Matching a required Young's modulus within a set of crystals of three elements

Aim: among 9 crystals of three elements, find one with a Young's modulus of 586 GPa (tolerance 9 GPa). Each candidate is calculated in turn with PET-OMAD-S, using UPET 0.3.1. Previously calculated volume per atom per candidate:

\begin{tabular}{lr}
\hline
candidate & volume per atom (Å³) \\
\hline
TaSiBi (P4/nmm) & 19.210 \\
BaSrAl8 (C2/m) & 22.346 \\
Mg3VN3 (Cmcm) & 11.754 \\
GaCu6Sn (Pmm2) & 12.911 \\
TiNiSi (Pnma) & 12.805 \\
Cu6AsP (P4/mmm) & 12.094 \\
K2BrCl (P4/mmm) & 32.901 \\
Re3WB8 (Imm2) & 9.066 \\
Ag2AuSn (Pmm2) & 18.768 \\
\hline
\end{tabular}

Within crystals of three elements, earlier results suggest that a larger volume per atom mostly means a lower Young's modulus. Candidates picked with that in mind.

Run 1: K2BrCl, with a Young's modulus of 22 GPa.

That is below the target. Moved to a smaller volume per atom with Mg3VN3, at 11.754 Å³. Result: 171 GPa.

Going to a smaller volume per atom because the value is too low: Re3WB8, volume per atom 9.066 Å³, result 590 GPa.

This is the crystal sought (target 586 GPa). Search stopped after three runs.